The question is which share of In replaced by Al gives SrInSn (P6_3/mmc) a lattice parameter c of 18.11 Å, within 0.01 Å. It was answered by calculations with PBEsol in VASP 6.6.1. Calculations are available only at the following settings: 0, 25, 50, 75 and 100 %.

The first run, at 0 %, gives 18.23 Å. The first run sat at one end of the available settings and its value came out too high. That leaves only the settings on one side, so the next run uses 25 %, which gives 18.21 Å. The last step went the right way but not far enough, so the next run is at 50 %, further on. It gives 18.18 Å. That moved toward the target without reaching it. Going further, to 100 %, gives 18.11 Å. This is within the tolerance of the target, so the search stops here after four runs.